This search addresses the biaxial strain in the (001) plane at which AlGa3In2As6 (Cm) attains a minimum direct gap of 0.92 eV (tolerance 0.01 eV), using the unnamed code at the HSE06 level. The geometries used here were obtained from an earlier relaxation with PBEsol. Runs could be performed at 0, +0.5, +1 and +1.5 % only.

An initial run at 0 % yields 1.03 eV. The value from the first run at an extreme setting was found to be too high, which left settings on one side only. +1 % was taken next and gave 0.92 eV. The tolerance is therefore satisfied, and the search was completed after two runs.